# Screening crystals of space group R3m by bulk modulus

Among 10 crystals of space group R3m, we look for one with a bulk modulus of 45 GPa ± 5 GPa. Candidates are calculated one by one with PET-OMat-S in UPET 0.3.1.

The mean nearest-neighbour distance of every candidate is known from earlier calculations and listed below.

| candidate | mean nearest-neighbour distance (Å) |
|---|---|
| Si4Pb | 2.42 |
| Ga4InAs5 | 2.51 |
| Co2Pt2SnSb | 2.63 |
| In3B2As5 | 2.35 |
| Nb3Co7W3 | 2.52 |
| CoPdRu2Si8 | 2.39 |
| ZnTe | 2.68 |
| CsRb3Au7Sn2 | 2.98 |
| Zn3Hg5Se7S | 2.58 |
| YSc3InN5 | 2.30 |

The choice follows a trend from earlier results for crystals of space group R3m: where the mean nearest-neighbour distance is larger, the bulk modulus is mostly lower. The first calculation, for Si4Pb, gives a bulk modulus of 62 GPa. The value is too high. Moving to a larger mean nearest-neighbour distance, we take Ga4InAs5, whose mean nearest-neighbour distance is 2.51 Å, and obtain 56 GPa. Drawing a straight line through the last two points gives a mean nearest-neighbour distance of about 2.67 Å for the target. ZnTe, with 2.68 Å, is the nearest remaining candidate and gives 41 GPa. This crystal is the match, and the search concludes.